# Finding a crystal with a given estimated Vickers hardness among crystals that contain tin

Aim of this series: pick out, from 8 crystals that contain tin, a crystal with an estimated Vickers hardness of 21.1 GPa within 0.7 GPa, calculating one candidate at a time with PET-OMAD-S in UPET.

Values of bulk modulus from earlier calculations, one per candidate:

```
candidate,structure,bulk modulus (GPa)
Si4SnC5,Cm,193.32
Si4SnC5,R3m,190.59
Si2GeSnC2,I-4m2,125.07
Si4Ge5Sn,Cm,69.96
Si3GeSn2,Imm2,62.47
Sn3N4,P6_3,109.74
Si3Ge3Sn2,Pm,62.14
GeSn,wurtzite,47.44
```

Among crystals that contain tin, a higher bulk modulus had mostly gone with a higher estimated Vickers hardness in earlier results. The search was steered by this.

First candidate: Si3Ge3Sn2. Its estimated Vickers hardness came out as 4.8 GPa. Too low, so a crystal with a higher bulk modulus was taken next: Si4SnC5 (R3m) (bulk modulus 190.59 GPa). It gave 21.5 GPa. The value fell within the tolerance, so the search ended with this crystal.